Search among 11 crystals that contain selenium for a band gap of 1.89 eV, within 0.07 eV. Each band gap is calculated separately, with DD-RSH-CAM in the unnamed plane-wave code. A relaxation with r2SCAN preceded these calculations.

Candidates and their known mean atomic mass:

<table>
<tr><th>candidate</th><th>structure</th><th>mean atomic mass (u)</th></tr>
<tr><td>Zn3Be3TeSe5</td><td>Cm</td><td>62.14</td></tr>
<tr><td>CdSe</td><td>R3m</td><td>95.69</td></tr>
<tr><td>MgCdSe2</td><td>I-42d</td><td>73.66</td></tr>
<tr><td>ZnBeTeSe</td><td>P1</td><td>70.24</td></tr>
<tr><td>AlSe</td><td>Pnnm</td><td>52.98</td></tr>
<tr><td>Cd4SeS3</td><td>Pmm2</td><td>78.10</td></tr>
<tr><td>Li2Al2SeS3</td><td>C2</td><td>30.37</td></tr>
<tr><td>MgZn3SeS3</td><td>R3m</td><td>49.45</td></tr>
<tr><td>Zn3Be3Te4Se2</td><td>P1</td><td>74.29</td></tr>
<tr><td>Zn4SeS3</td><td>Pmm2</td><td>54.58</td></tr>
<tr><td>Zn3BeSeS3</td><td>R3m</td><td>47.54</td></tr>
</table>

Among crystals that contain selenium, earlier results link the two properties. When the mean atomic mass is higher, the band gap is mostly smaller. The choice follows this.

For MgCdSe2, the first candidate, the calculation gives 3.11 eV. Since the result is too high, the next candidate has a higher mean atomic mass. This is CdSe, with 95.69 u. Its result: 1.90 eV. The result is within the tolerance. The search ends with this crystal.